The goal is to find the share of P replaced by Sb at which the band gap for AlGaAsP (R3m) comes to 1.051 eV, within 0.040 eV. I ran LDA calculations in SIESTA 5.4.2 at several settings. Keep in mind that runs are only possible at 0, 33.3, 66.7 and 100 %, so the answer has to be one of those settings.

The first setting tried is 66.7 %, which gives 0.855 eV. That's too low, and from one run there's no telling which way to go, so the second run is at 100 %. It gives 0.490 eV. A straight line through the last two runs hits the target at about 49 %. The nearest setting available is 33.3 %, which gives 1.038 eV. So the answer is 33.3 %, where the value comes out at 1.038 eV (1.051 eV wanted), after three runs.